One of 10 films with (111) faces is to be found whose net spin moment per atom is 2.19 μB, to within 0.08 μB. revPBE calculations in SIESTA treat one candidate at a time. Before these calculations, each structure was relaxed with PBEsol. The density of states near the Fermi level of each candidate is known from earlier calculations and listed below.

| candidate | crystal structure | film | DOS within 0.2 eV of the Fermi level (states/eV per atom) |
|---|---|---|---|
| Fe2Ni3Pt3(111) | – | 8 Å, Pt at the surface | 0.716 |
| K2MoCl6(111) | Fm-3m | 16.8 Å | 0.606 |
| Mn6Fe9Pt5(111) | – | 11 Å, Mn at the surface | 1.076 |
| Fe3Ni(111) | Cu3Au type | 4.1 Å | 1.026 |
| FePd3(111) | Cu3Au type | 8.8 Å | 0.775 |
| Fe9Pt5Ru6(111) | – | 11 Å, Ru at the surface | 1.319 |
| Co(111) | fcc | 8.0 Å | 0.740 |
| FeNi3(111) | – | 8 Å, Ni at the surface | 0.784 |
| VNi2Si3(111) | – | 12 Å, V at the surface | 0.583 |
| Fe3Pt(111) | Cu3Au type | 8.5 Å | 1.130 |

Earlier results for films with (111) faces show that those with a higher density of states near the Fermi level mostly have a larger net spin moment per atom. This guides the choice.

1. Fe2Ni3Pt3(111) is calculated first and gives 1.09 μB.
2. Since the value is too low, the next candidate has a higher density of states near the Fermi level: Fe3Ni(111), with 1.026 states/eV per atom. Result: 2.22 μB.

This is the crystal sought, and the search stops here after two runs.